**Finding a crystal with a set ionisation energy among films that contain gallium**

Which of these 14 films that contain gallium has an ionisation energy of 4.52 eV, to within 0.04 eV? We work through them one at a time with PBEsol in VASP 6.6.1. From earlier calculations we already know the band gap of every candidate. Here they are:

| candidate | crystal structure | film | band gap (eV) |
|---|---|---|---|
| AlGaSbAs(11-20) | R3m | 8.4 Å | 0.8 |
| GaCuTeS(11-20) | R3m | 6.0 Å | 0.3 |
| Ga3Sb2P(010) | Imm2 | 12.5 Å | 0.2 |
| AlGaPN(11-20) | R3m | 6.9 Å | 0.6 |
| GaP(110) | zinc blende | 15.4 Å | 1.0 |
| AlGa2N3(11-20) | P3m1 | 4.7 Å | 1.4 |
| Al3Ga2SbAs4(11-20) | R3m | 8.2 Å | 0.8 |
| Al2GaInO6(10-10) | P-3m1 | 5.5 Å | 1.7 |
| Ga2PN(11-20) | R3m | 5.3 Å | 0.7 |
| GaIn3As2P2(010) | Cm | 8.3 Å | 1.2 |
| Ga4InSb5(11-20) | R3m | 8.8 Å | 0.5 |
| Al4GaSb5(100) | Imm2 | 8.7 Å | 0.6 |
| Al2GaIn2As5(010) | Cm | 8.3 Å | 1.0 |
| AlGaInAs3(100) | – | 8 Å, As at the surface | 0.9 |

Earlier results tell us that for films that contain gallium, the ionisation energy is mostly higher when the band gap is larger. That guides the choice here.

For Al3Ga2SbAs4(11-20), the first candidate, the ionisation energy is 5.08 eV. Above target, so we go to GaCuTeS(11-20), whose band gap is smaller at 0.3 eV. Result: 4.95 eV. That is too high, so next we take a crystal with a smaller band gap: Ga3Sb2P(010), whose band gap is 0.2 eV. It gives 4.52 eV. This is close enough to the target of 4.52 eV, and the search ends with this crystal after three runs.